## Selecting films with (100) faces by ionisation energy

The target is an ionisation energy of 8.3 eV, within 0.1 eV, among 10 films with (100) faces. Each candidate is calculated in turn with HSE06@PBE, using GPAW 26.7.0. The crystal structures had been relaxed with r2SCAN before these calculations.

Earlier calculations give the band gap of each candidate, as listed below.

| candidate | crystal structure | film | band gap (eV) |
|---|---|---|---|
| HfO2(100) | I4_1/amd | 4.0 Å | 5.9 |
| Al2O3(100) | C2/m | 17.4 Å | 6.2 |
| AlGa2P3(100) | C2 | 11.6 Å | 1.9 |
| Mg2SeS(100) | Pmmn | 3.8 Å | 2.9 |
| Li2SO4(100) | P2_1/c | 8.1 Å | 7.6 |
| BaCdSbF(100) | P4/nmm | 4.6 Å | 1.2 |
| Ga2O3(100) | C2/m | 17.9 Å | 3.9 |
| HfGeO4(100) | Cmmm | 9.7 Å | 2.4 |
| ZrHfS4(100) | I-4m2 | 10.1 Å | 2.0 |
| Al3As2P(100) | I-4m2 | 4.0 Å | 2.8 |

In earlier results for films with (100) faces, crystals whose band gap is larger mostly had a higher ionisation energy. The search follows this rule within the family.

1. Starting with Mg2SeS(100) gives 6.1 eV.
2. With the result too low, HfO2(100) is chosen for its larger band gap of 5.9 eV. It returns 8.3 eV.

That value meets the target of 8.3 eV, so this crystal is the one looked for.